# Screening films with (11-20) faces that contain phosphorus for a target electron affinity

Which of 10 films with (11-20) faces that contain phosphorus has an electron affinity of 3.753 eV, within 0.040 eV? We calculate the electron affinity one candidate at a time with PBEsol in Quantum ESPRESSO 7.5. Earlier calculations give the band gap of each candidate:

| candidate | crystal structure | film | band gap (eV) |
|---|---|---|---|
| GaIn2P3(11-20) | P3m1 | 6.1 Å | 0.520 |
| Al3In2As2P3(11-20) | R3m | 8.1 Å | 1.241 |
| AlGa4P5(11-20) | R3m | 3.8 Å | 1.839 |
| AlGaInP3(11-20) | P3m1 | 7.9 Å | 1.268 |
| Al2SbP(11-20) | R3m | 4.1 Å | 1.803 |
| BiP(11-20) | R3m | 6.1 Å | 0.263 |
| AlGa3As3P(11-20) | R3m | 6.0 Å | 0.197 |
| Ga2AsP(11-20) | R3m | 3.9 Å | 1.643 |
| GaTlAsP(11-20) | R3m | 4.1 Å | 1.169 |
| Cd2PI(11-20) | R3m | 4.3 Å | 2.244 |

Earlier results for films with (11-20) faces that contain phosphorus show that a larger band gap mostly goes with a smaller electron affinity, which guides the choice.

For GaTlAsP(11-20), the first candidate, the electron affinity is 4.032 eV.

To lower the result, the next candidate has a larger band gap: Ga2AsP(11-20) at 1.643 eV, yielding 3.758 eV.

This is the crystal sought, found after two runs.